Among 14 crystals of space group Imm2 that contain oxygen, I'm looking for one whose density comes to 6.247 g/cm³, within 0.100 g/cm³. Method: PBEsol in VASP, one candidate per run. Each candidate's mean atomic mass is already available. The list:

```
candidate,mean atomic mass (u)
HfTi2VO8,37.8
MgSc2SnO6,32.9
Zn3CdSn2O8,48.1
Mg2Zn2CdO5,37.2
Mg2Co3O5,30.5
BaSrRu2O6,52.3
Zn3Cd2O5,50.1
CaZrAl2O6,28.1
K3AuH4O4,31.9
SrZrAl2O6,32.9
BaCaZr2O6,45.6
Al4AgAu3O8,58.4
CaTi2PbO6,43.9
MgZrAl2O6,26.5
```

Guide for the choice: in earlier results for crystals of space group Imm2 that contain oxygen, those with a higher mean atomic mass mostly also have a higher density.

I started with CaZrAl2O6, which gives a density of 4.711 g/cm³.

That's too low, so next is a crystal with a higher mean atomic mass: HfTi2VO8, at 37.8 u. It gives 5.864 g/cm³.

The last two results, joined by a straight line, point to a mean atomic mass of about 41.0 u. Among the candidates left, CaTi2PbO6 is nearest, with 43.9 u, and gives 6.267 g/cm³.

So this crystal is the one, and no further candidates need checking.